We searched for the pressure that brought the lattice parameter c of CuBSe2 (I-42d) to 9.2188 Å, within 0.0200 Å, using HSE06 calculations in VASP 6.6.1. Only the settings 0, 3, 6 and 12 GPa were accessible to the calculations.

The first run, at 0 GPa, gave 9.5778 Å. So far the value had been too high. It is established that pressure usually shortens the lattice parameters, so 6 GPa was chosen for the next run, and it gave 9.3883 Å. Drawing a straight line through the last two results gave about 11.4 GPa for the target. The run at 12 GPa, the nearest possible setting, gave 9.2283 Å. This met the requirement, and no further runs were made.